### Selecting a crystal with a target degree of spin polarisation near the Fermi level from crystals of space group P4/mmm that contain cobalt

This section seeks, among 8 crystals of space group P4/mmm that contain cobalt, a crystal whose degree of spin polarisation near the Fermi level equals 15.0 % to within 2.0 %, with each candidate calculated in turn using PBEsol as implemented in the unnamed plane-wave code.

The table below gives the mean nearest-neighbour distance of the candidates, taken from earlier calculations.

```
candidate  mean nearest-neighbour distance (Å)
Co4Ni4CN                                 1.986
Mn4Co4CO                                 2.004
Fe4Co4CN                                 1.987
Mn4Co4CN                                 1.998
CoCu4Ru                                  2.400
Ta4CoRu                                  2.576
MnFe2Co                                  2.412
MnFeCo6                                  2.422
```

Previous results for crystals of space group P4/mmm that contain cobalt suggest an opposing trend: where the mean nearest-neighbour distance is larger, the degree of spin polarisation near the Fermi level is mostly lower, and the search draws on this.

The first candidate is Fe4Co4CN, and its degree of spin polarisation near the Fermi level is calculated to be 27.3 %.

The result is too high, so a candidate with a larger mean nearest-neighbour distance is needed, and Mn4Co4CO, at 2.004 Å, gives 32.9 %.

The result for Mn4Co4CO moved away from the target, contrary to the rule of thumb, which shows that the mean nearest-neighbour distance is not all that counts. The search nevertheless continues. Because the value exceeds the target, CoCu4Ru is tried next, since its mean nearest-neighbour distance of 2.400 Å is larger. It returns 69.7 %.

With CoCu4Ru, the result moves away from the target rather than towards it, indicating that the mean nearest-neighbour distance is not the whole story. The search continues with the remaining candidates. With the value too high, the next choice is Ta4CoRu, which has a larger mean nearest-neighbour distance of 2.576 Å and gives 14.9 %.

This crystal is therefore the one that was sought, and the search ends here.